Picking a crystal with a set mean nearest-neighbour distance from crystals that contain tin

Calculations with PBEsol, run in Quantum ESPRESSO, are made one candidate at a time to find which of 10 crystals that contain tin reaches a mean nearest-neighbour distance of 2.74 Å, within 0.03 Å.

The candidates and their known values of the mean atomic mass are given below.

| candidate | mean atomic mass (u) |
|---|---|
| ZrSnPb2O6 (P4mm) | 72.03 |
| LaTiAlSnO6 (F-43m) | 42.85 |
| SiGeSn2O8 (I-4m2) | 38.84 |
| YPd2Sn (Heusler) | 105.11 |
| SnPb4Se2S3 (I4mm) | 120.16 |
| CuAgAuSn (P3m1) | 121.77 |
| ZnSn2O3 (C2/m) | 58.47 |
| ZrSnC2 (P-4m2) | 58.49 |
| InSn (CsCl type) | 116.76 |
| Si14GeSn (P-42m) | 36.53 |

For crystals that contain tin, earlier results suggest that the mean atomic mass and the mean nearest-neighbour distance tend to rise together. Candidates with a higher mean atomic mass are therefore expected to have a larger mean nearest-neighbour distance.

For SnPb4Se2S3, the first candidate, the calculated mean nearest-neighbour distance is 2.92 Å.

This is too high, so a crystal with a lower mean atomic mass is tried next: YPd2Sn, whose mean atomic mass is 105.11 u. It gives 2.90 Å.

Too high. A lower mean atomic mass should help, so ZrSnPb2O6 (72.03 u) comes next and yields 2.14 Å.

No match was found. The expected mean atomic mass lies between 72.03 u and 105.11 u, based on the results collected and on the rule that steered the search. None of the candidates not yet tried falls inside this interval. The one that came closest was YPd2Sn, with 2.90 Å.